Search over the thickness of a film with (11-20) faces for ZnCdSeS (R3m), target electron affinity 3.778 eV, tolerance 0.030 eV. Method PBE, program SIESTA. Geometries come from an earlier relaxation with r2SCAN. Runs can be set up at 4, 6, 8 and 10 Å. Intermediate settings are not possible.

At 4 Å the first run gives 3.441 eV. The starting setting was the end of the available range, and its value was too low. The search can move in one direction only. Next: 8 Å, giving 3.927 eV.

Since the target falls between the results at 4 Å and 8 Å, the next run is at 6 Å. It gives 3.771 eV. That meets the target 3.778 eV within tolerance. Search stopped after three runs.